The task is to find the biaxial strain in the (001) plane giving NiIrSi2 (Pmn2_1) a volume per atom of 13.330 Å³, to within 0.040 Å³. Runs are done with PBEsol in VASP. The available settings are limited to -3, -1.5, 0, +1.5 and +3 %.

Run 1 at +3 % gives 13.554 Å³.

So far the result is too high, and stretching a crystal usually gives it more volume. The search therefore moves to +1.5 %, giving 13.354 Å³. This is within tolerance of the target, so the search ends.